At what pressure does the lattice parameter c of MgAlInO4 (R3m) come to 25.173 Å, within a tolerance of 0.010 Å? Calculations with PBE in ABINIT are used to find out. For this question the available runs cover 0, 1.5, 3 and 4.5 GPa only.

The search begins at 0 GPa, where the result is 25.407 Å. Given that pressure usually shortens the lattice parameters, a result that is too high calls for a move toward 1.5 GPa. The run there gives 25.327 Å. Taking a straight line through the previous two runs, the target falls at about 4.4 GPa, and the closest setting that can be used, 4.5 GPa, produces 25.175 Å. The result lies within the allowed deviation from the target, so the search ends after three runs.